The aim is to find the pressure at which Ba2LaRuO6 (P-1) has a maximum zone-centre phonon frequency without LO shift of 850.20 cm⁻¹, within 4.00 cm⁻¹. The runs use HSE06 in the unnamed code. Runs can be made at 0, 4, 8 and 16 GPa only.

The first run, at 0 GPa, gives 759.41 cm⁻¹.

A result that is too low at an extreme setting leaves settings on one side only. The search therefore continued with 8 GPa. This run gave 807.56 cm⁻¹.

The last two runs define a straight line. It meets the target at about 15.1 GPa. The next run is at 16 GPa, the nearest setting. The result is 847.73 cm⁻¹.

This is within the tolerance, and the search ended.